There are 14 crystals with the cubic perovskite structure. We need one with a lattice parameter a of 3.724 Å within 0.070 Å. Each candidate is run separately with PBE in VASP 6.6.1. Candidates and their known mean atomic mass:

```
candidate  mean atomic mass (u)
BaTaO3                    73.26
MoPbO3                    70.23
BaSnN3                    59.61
CsBaI3                   130.19
KTaS3                     63.25
MgTaO3                    50.65
CsPbF3                    79.42
RbSnCl3                   62.11
TlCdCl3                   84.63
AlInO3                    37.96
NdFeO3                    49.62
YCoO3                     39.17
CaPbO3                    59.05
RbHgCl3                   78.48
```

Earlier results on crystals with the cubic perovskite structure are used here. In that group, the lattice parameter a is mostly larger where the mean atomic mass is higher.

CsPbF3 is calculated first and gives 4.900 Å. Too high. Next is a crystal with a lower mean atomic mass: NdFeO3, at 49.62 u. It gives 3.828 Å. Too high. We choose YCoO3, with a lower mean atomic mass of 39.17 u. It gives 3.734 Å. This is the crystal that was looked for. The search ends after three runs.